For Ta2O5 (Cmmm), we search for the share of O replaced by Se that gives a lattice parameter c of 3.838 Å within 0.003 Å. The runs use r2SCAN in the unnamed plane-wave code. Calculations are available only at 0, 2, 3.33 and 5 %.

The search begins at 5 %, with a result of 3.794 Å. The search began at an end of the available settings. That result falls short of the target. The next candidate is 3.33 %, on the only side left. It yields 3.826 Å. The value moved the right way but not far enough. Going on to 2 % gives 3.838 Å. The result lies within the tolerance. The search ends after three runs.

A full list of the runs, in order, is given below.

| share replaced (%) | c (Å) |
|---|---|
| 5 | 3.794 |
| 3.33 | 3.826 |
| 2 | 3.838 |